# Finding the strain along [001] under uniaxial stress that gives WP2 (C2/m) a target volume per atom

The question is which strain along [001] under uniaxial stress brings the volume per atom of WP2 (C2/m) to 14.452 Å³ within 0.010 Å³. I calculate this with LDA in SIESTA. I could only run the calculations at -2.4, -1.2, 0, +1.2 and +2.4 %.

The run at -1.2 % comes first and gives 14.236 Å³. The value so far is too low. Since stretching a crystal usually gives it more volume, I moved to +1.2 %, which gave 14.369 Å³. A straight line through the last two runs reaches the target at about +2.7 %. The nearest available setting is +2.4 %, which gives 14.445 Å³. With this, the search is done. The result is within the tolerance, and it took three runs.